This search aimed to find the biaxial strain in the (0001) plane that brings the minimum direct gap of CaSnPbCl6 (P312) to 3.21 eV, within 0.01 eV. All runs used revTPSS in VASP. Structure relaxation had been done in advance, with PBEsol. The possible settings were -2.4, -1.2, 0, +1.2 and +2.4 %, and runs were restricted to these.

A first run was made at +1.2 % and gave 2.99 eV.

Because the value was too low and one run gave no direction, we made a second run at -1.2 %. It came out at 3.13 eV.

A straight line through the last two runs reached the target at about -2.6 %. The nearest available setting was -2.4 %, which gave 3.21 eV.

The target was met at -2.4 % with 3.21 eV.